Which of the crystals that contain aluminium has the wanted maximum zone-centre phonon frequency without LO shift

Which of 9 crystals that contain aluminium has a maximum zone-centre phonon frequency without LO shift of 702.12 cm⁻¹, within 20.00 cm⁻¹? Candidates are calculated one at a time with PW91 in VASP.

From earlier runs, the mean nearest-neighbour distance of each candidate is as follows.

| candidate | structure | mean nearest-neighbour distance (Å) |
|---|---|---|
| AlGaSbAs | P3m1 | 2.5487 |
| AlN | wurtzite | 1.9010 |
| AlN | zinc blende | 1.9051 |
| YAl3 | Fm-3m | 2.9752 |
| AlRu | CsCl type | 2.6037 |
| ScAl3N4 | Pm-3m | 2.1086 |
| AlSb | zinc blende | 2.6981 |
| NbMnAlCo | F-43m | 2.5739 |
| ScAlN2 | P4/mmm | 2.1645 |

Within crystals that contain aluminium, earlier results mostly pair a larger mean nearest-neighbour distance with a lower maximum zone-centre phonon frequency without LO shift. The selection follows this. The search starts with ScAlN2, whose maximum zone-centre phonon frequency without LO shift comes out at 619.33 cm⁻¹. The result lies below the target, so the search moves to a smaller mean nearest-neighbour distance. AlN (zinc blende), at 1.9051 Å, gives 638.32 cm⁻¹. Below target, so the next pick is AlN (wurtzite), whose mean nearest-neighbour distance, 1.9010 Å, is smaller. Result: 710.37 cm⁻¹. Found it. This crystal meets the tolerance after three runs.